Search among 8 crystals that contain potassium for an effective electron mass of 0.160 mₑ, within 0.020 mₑ. Method: PW91 in FLEUR MaX-R8.1, one candidate per run. Structures: relaxed with PBE prior to these calculations. Earlier calculations give the following values of band gap for the candidates.

| candidate | band gap (eV) |
|---|---|
| CsKAgSbCl6 (F-43m) | 1.337 |
| KLaTi2O6 (Fm-3m) | 1.756 |
| K2AgBi (Cmcm) | 0.716 |
| KSbS2 (R-3m) | 0.960 |
| RbKZn2F6 (Fm-3m) | 3.725 |
| K4AgAuBi2 (C2/m) | 0.824 |
| K2SiF6 (Fm-3m) | 7.285 |
| CsKF2 (R-3m) | 5.670 |

The choice relies on earlier results for crystals that contain potassium: where the band gap is larger, the effective electron mass is mostly larger.

The first candidate is CsKAgSbCl6, with an effective electron mass of 0.354 mₑ. Too high. Next is K2AgBi, with the smaller band gap of 0.716 eV, giving 0.164 mₑ. This is the crystal that was sought. The search ends.